Using biaxial strain in the (100) plane to adjust the density of states near the Fermi level of NiPt3Si2Ge2 (Pm)

Calculations with PBE in CP2K are used to answer one question: at which biaxial strain in the (100) plane does NiPt3Si2Ge2 (Pm) reach a density of states near the Fermi level of 0.372 states/eV per atom, within 0.005 states/eV per atom? Not every setting can be computed. The runs are limited to 0, +1, +2 and +3 %.

Our first run is at 0 %. It yields 0.319 states/eV per atom.

The opening run, at one extreme of the settings, fell short of the target. Because of this, only settings on one side are left. We try +2 % next and obtain 0.369 states/eV per atom. That value is near enough to the target, so we stop after two runs.